This memo records a search for the share of S replaced by Se at which PtTeS (P-3m1) has a density of 9.893 g/cm³, within 0.020 g/cm³, using r2SCAN+D3(BJ) in the unnamed plane-wave code. The set of permitted settings is 0, 16.7, 50, 83.3 and 100 %. Runs outside this set are not possible.

Starting at 16.7 %, the calculation gives 9.485 g/cm³.

Since the result falls short of the target and a single point gives no direction, a probe at 83.3 % follows. It returns 9.800 g/cm³.

Continuing in the same direction, the run at 100 % gives 9.886 g/cm³.

The result meets the target of 9.893 g/cm³ within tolerance. The search ends after three runs.

For reference, the runs described above are tabulated here in chronological order.

| share replaced (%) | density (g/cm³) |
|---|---|
| 16.7 | 9.485 |
| 83.3 | 9.800 |
| 100 | 9.886 |